We looked for the strain along [0001] under uniaxial stress that brings the volume per atom of Mg2TiGeO6 (R3) to 10.39 Å³ (tolerance 0.01 Å³), calculating with MACE-MPA-0 in MACE. The settings open to us are limited to -1.6, -0.8, 0, +0.8 and +1.6 %.

The run at 0 % comes out at 10.36 Å³. The value so far is too low. Since stretching a crystal usually gives it more volume, the next run uses +0.8 %, which gives 10.41 Å³. The target of 10.39 Å³ is bracketed by 0 % and +0.8 %, which sit next to each other among the settings. Neither result is within the tolerance. +0.8 % is the nearer, at 10.41 Å³, and a straight line between the two reaches the target at about +0.48 %.